Target: defect formation energy equal to 4.18 eV within 0.20 eV, among 12 point defects in crystals that contain vanadium. Method PBE, code Quantum ESPRESSO, one candidate per run.

The table lists the maximum shift of a host atom for each candidate, from previous calculations.

```
candidate   crystal structure                                     defect  max. shift of a host atom (Å)
V3Si                    Pm-3n               Si vacancy, cell of 31 atoms                           0.04
V6SiGe                   Pm-3        Si-on-Ge antisite, cell of 32 atoms                           0.03
Cs2SrV4O12             P4/mmm               Cs vacancy, cell of 37 atoms                           0.12
Ta3VO10                  Amm2  O vacancy (site 5 of 6), cell of 27 atoms                           0.54
Li5VP2O9               I4/mcm         Li-on-P antisite, cell of 34 atoms                           0.63
VMoN2                   P-3m1                V vacancy, cell of 35 atoms                           0.13
NbV2N3                  P-6m2               Nb vacancy, cell of 23 atoms                           0.10
TiVCN                     R3m                C vacancy, cell of 27 atoms                           0.17
Li3VO4                 Pmn2_1         Li-on-V antisite, cell of 32 atoms                           1.59
Li2VZnO4                P-6m2               Li vacancy, cell of 31 atoms                           0.23
VNiSi            half-Heusler                V vacancy, cell of 23 atoms                           0.07
V                         bcc           H interstitial, cell of 33 atoms                           0.09
```

For point defects in crystals that contain vanadium, previous results show a trend: larger maximum shift of a host atom, mostly higher defect formation energy. The choice of candidates follows it. Starting with the Li-on-V antisite in Li3VO4, the defect formation energy comes out as 10.25 eV. The result is too high. The Li-on-P antisite in Li5VP2O9, whose maximum shift of a host atom is 0.63 Å and so smaller, gives 4.80 eV. Fitting a line through the last two results gives a maximum shift of a host atom of roughly 0.52 Å. Of the remaining crystals, the O vacancy in Ta3VO10 comes closest with 0.54 Å, and gives 4.54 eV. Since the value is too high, a smaller maximum shift of a host atom is needed. The Li vacancy in Li2VZnO4, with 0.23 Å, gives 2.67 eV. Result after four runs: no hit. Based on the values so far and the search rule, the crystal being sought should have a maximum shift of a host atom between 0.23 Å and 0.54 Å, but none of the untried candidates falls in that range. Closest was the O vacancy in Ta3VO10 at 4.54 eV.